## Screening crystals that contain zirconium by formation energy

Which of 12 crystals that contain zirconium has a formation energy of -0.69 eV/atom, within 0.10 eV/atom? We calculate the formation energy for one candidate at a time, with r2SCAN in VASP 6.6.1. For each candidate, earlier calculations provide the mean nearest-neighbour distance. We list these values below.

\begin{tabular}{lrr}
\hline
candidate & structure & mean nearest-neighbour distance (Å) \\
\hline
ZrTiSn2O6 & Fm-3m & 2.1454 \\
ZrTa3C4 & Pm-3m & 2.2600 \\
ZrO2 & P4\_2/nmc & 2.0779 \\
Zr2WSiO8 & R3m & 1.7790 \\
ZrPd12Si3Ge2 & P-6 & 2.4969 \\
ZrZn2 & cubic Laves & 2.7462 \\
ZrHfV4 & Pmma & 2.6515 \\
Zr3SiGe2N8 & Pm & 1.8763 \\
ZrSn2Pb3O9 & Amm2 & 2.1083 \\
NaLaZr2O6 & Fm-3m & 2.2307 \\
ZrTa2Si6 & C222 & 2.5884 \\
Zr2SiGeO8 & I-4 & 1.7903 \\
\hline
\end{tabular}

Among crystals that contain zirconium, a larger mean nearest-neighbour distance mostly goes with a higher formation energy, as earlier results show. This guides our next pick. Candidate one is Zr2SiGeO8. The calculation gives -3.11 eV/atom. The result lies below the target. The next candidate needs a larger mean nearest-neighbour distance. We take ZrPd12Si3Ge2 (2.4969 Å) and get -0.63 eV/atom. This is within the tolerance of the target, and the search stops after two runs.